The aim is to find the strain along [110] under uniaxial stress at which CdSiP2 (I-42d) has a volume per atom of 21.18 Å³, to within 0.01 Å³. The runs use HSE06 in the unnamed plane-wave code. Only the settings -2.4, -1.6, -0.8 and 0 % are available, so the search is limited to these values.

At 0 %, the first result is 21.24 Å³. The current value is too high. From physics, stretching a crystal usually gives it more volume. That points us to −0.8 %, and the run gives 21.17 Å³. The value lies within the tolerance of the target, so no further runs are needed.